Searching among films that contain germanium for a target ionisation energy

The task is to find, among 10 films that contain germanium, a crystal whose ionisation energy is 8.5 eV to within 0.1 eV. Candidates are computed one by one with PBE+D3(BJ) in CP2K.

From earlier calculations, the candidates have these values of band gap:

```
candidate,crystal structure,film,band gap (eV)
Ge3Br(111),–,"10 Å, H-capped, Br at the surface",0.20
SiGeC(010),Imm2,3.4 Å,0.23
Ge3N4(0001),P6_3/m,4.7 Å,0.32
GeSn(110),zinc blende,"6.5 Å, H-capped",0.90
GeO2(100),rutile,11.0 Å,1.62
GeSnPbC(11-20),R3m,8.1 Å,0.30
Ge3Cl(111),–,"10 Å, H-capped, Cl at the surface",0.33
Ge3H(111),–,"10 Å, H-capped, H at the surface",0.51
GeSn3(11-20),P3m1,"9.1 Å, H-capped",0.77
GeSnO4(100),P-42_1m,9.2 Å,1.30
```

For films that contain germanium, previous results suggest that the ionisation energy is mostly higher where the band gap is larger. The choice is guided by this.

1. We calculate GeSnO4(100) first and obtain 8.0 eV.
2. The value is below the target, so we turn to a crystal with a larger band gap. For GeO2(100), at 1.62 eV, the result is 8.5 eV.

Since the result lies within the tolerance, this is the crystal sought and no further candidates need checking.